Target: a minimum direct gap of 1.37 eV ± 0.05 eV, sought among 10 crystals that contain selenium. Each candidate is a separate PBE calculation in GPAW. The crystal structures had been relaxed beforehand with PBEsol, not with the method used for these calculations. The mean atomic mass of each candidate is already known and is listed below.

```
candidate    structure  mean atomic mass (u)
Cd3SnTeSe3        P3m1                 102.6
BaSeO               Cc                  77.4
Bi2SeO2         I4/mmm                 105.8
Pb3Te2Se        I4/mmm                 159.3
Cd4TeSe2S         Pmm2                  95.9
Zn4Te3Se         P-43m                  90.4
Pb3Se2S          P-3m1                 135.3
BeCdSeS            R3m                  58.1
Zn2HgTe2Se        Imm2                 110.9
SnPb3Te2Se2       C2/m                 144.2
```

Earlier results for crystals that contain selenium show that those with a higher mean atomic mass mostly have a smaller minimum direct gap, and this guided the choice of candidates. The search begins with BeCdSeS, whose minimum direct gap comes out at 1.97 eV. To bring the value down, a candidate with a higher mean atomic mass is needed. Zn4Te3Se, whose mean atomic mass is 90.4 u, gives 1.14 eV. Draw a straight line through the last two results. It reaches the target near a mean atomic mass of 81.4 u. The closest remaining candidate is BaSeO (77.4 u), and it gives 1.60 eV. The search was closed at this point. Its rule, together with the values found so far, narrows the mean atomic mass of the crystal sought to between 77.4 u and 90.4 u. None of the candidates still untried lies within that range, and the closest result remains BaSeO's, at 1.60 eV.